Runs at different values of the biaxial strain in the (001) plane were performed with LDA in SIESTA in order to bring the mean nearest-neighbour distance of Sn4TeSe2S5 (Cm) to 2.6391 Å, within 0.0005 Å. Runs are possible at 0, +0.75, +1.5 and +2.25 % only, and no other settings were considered.

At 0 %, a value of 2.6278 Å is obtained. It is known that stretching a crystal usually moves its atoms apart. With the value so far too low, +0.75 % was therefore calculated next, giving 2.6320 Å. A linear estimate from the last two runs places the target at about +2.02 %. The calculation is therefore performed at +2.25 %, the closest available setting, and yields 2.6388 Å. This is within the tolerance of the target, 2.6391 Å, and the search was ended after three runs.